I looked for a crystal among 11 crystals of two elements whose quasiparticle mass enhancement is 1.15, allowing 0.03 either way, using PBEsol+DMFT in w2dynamics 1.1.5 on the bands of Quantum ESPRESSO 7.5 on one candidate at a time. I used structures relaxed with r2SCAN as input for these calculations. The calculations assume a paramagnet at 600 K. From earlier calculations I already have the maximum lasting d-shell moment for every candidate, listed below.

```
candidate  structure  max. lasting moment of a d shell (μB)
TiCu          P4/nmm                                    0.1
Au3Pd         I4/mmm                                    0.0
Ti2O3           R-3c                                    0.2
Ti2Pd         I4/mmm                                    0.1
Ta2Ni         I4/mcm                                    0.0
Pd3C            R-3c                                    0.0
MnB         I4_1/amd                                    1.3
NbAu3         P4/mmm                                    0.1
Ir3Ru           Imm2                                    0.1
Co2B            Fddd                                    0.5
TiAl5            R32                                    0.4
```

The choice is guided by earlier results for crystals of two elements, where a larger maximum lasting d-shell moment has mostly come with a larger quasiparticle mass enhancement.

Starting with Ti2O3, I obtain a quasiparticle mass enhancement of 1.36. Too high, so I move to a smaller maximum lasting d-shell moment and pick TiCu (0.1 μB). The result is 1.13. So this is the one, found after two runs.